### Selection of a crystal with a prescribed formation energy from crystals that contain lanthanum

Out of 13 crystals that contain lanthanum, the search looks for one with a formation energy of -0.74 eV/atom ± 0.10 eV/atom. Each candidate is calculated in turn with PBEsol in Quantum ESPRESSO.

Values of volume per atom from earlier calculations are available for all candidates and are shown here.

| candidate | volume per atom (Å³) |
|---|---|
| LaY3O6 (R-3) | 14.92 |
| La2CuIrSb4 (P-4m2) | 24.36 |
| RbLaSn2O6 (P4/mmm) | 13.59 |
| BaLaScO4 (I4mm) | 15.00 |
| La2Ge (P6_3/mmc) | 27.03 |
| La3GaN4 (Pm-3m) | 16.68 |
| LaTaGe2O8 (I-4m2) | 12.56 |
| LaInO3 (Pnma) | 13.88 |
| La2CuAgSi2 (P-6m2) | 21.83 |
| LaYAl2S6 (R32) | 19.48 |
| La2AlRuO6 (R-3) | 11.50 |
| Ba2LaRuO6 (R-3) | 15.41 |
| La2TiNiO6 (Fm-3m) | 11.63 |

Among crystals that contain lanthanum, a larger volume per atom has mostly gone with a higher formation energy in earlier results, and the search uses this as a guide.

The first calculation, for LaYAl2S6, yields -1.55 eV/atom. This result is too low. A crystal with a larger volume per atom is therefore next. This is La2CuIrSb4, with a volume per atom of 24.36 Å³. It gives -0.69 eV/atom. The result is close enough to -0.74 eV/atom, so this is the crystal that was looked for. The search took two runs.